Finding a target electron affinity among films that contain selenium

This search goes through 13 films that contain selenium to find an electron affinity of 3.2 eV, within 0.1 eV. We calculate the electron affinity with r2SCAN+D3(BJ)-ATM in the unnamed code for one crystal at a time. We know the band gap of each candidate from earlier calculations, and the table shows these values.

```
candidate,crystal structure,film,band gap (eV)
ZnHg2Te2Se(010),–,"13 Å, Se at the surface",0.728
Nb2Se3(010),P2_1/m,5.2 Å,0.356
SrAlGaSe4(100),P4/nbm,3.8 Å,2.913
AlCuSe2(110),I-42d,6.0 Å,0.921
Sr3Ca3Ti6Se4O14(100),–,"8 Å, Se at the surface",1.179
In2AgAsSe2(100),I-4m2,4.3 Å,0.588
RuPSe(010),P2_1/c,5.9 Å,0.357
CuBSe2(110),I-42d,9.3 Å,1.343
Rb2Se(110),antifluorite,11.5 Å,2.027
Zr5Si5Se4O16(001),–,"13 Å, Se at the surface",0.698
Bi2SeO6(110),Ccce,5.3 Å,3.516
Na2Nb2SeO5(10-11),–,"9 Å, Se at the surface",2.799
InAgSe2(110),I-42d,10.7 Å,1.346
```

Earlier results for films that contain selenium show that those with a larger band gap mostly have a smaller electron affinity, and this guides the choice of the next candidate.

Starting with InAgSe2(110), we find an electron affinity of 4.5 eV. This is too high, so the next candidate has a larger band gap: Na2Nb2SeO5(10-11), with 2.799 eV. It gives 3.7 eV. Too high, so we pick a crystal with a larger band gap, namely Bi2SeO6(110) at 3.516 eV. It yields 3.0 eV. Since the value is too low, we choose SrAlGaSe4(100), with a smaller band gap of 2.913 eV. The calculation gives 3.1 eV. This value meets the target of 3.2 eV, so the search has found its crystal.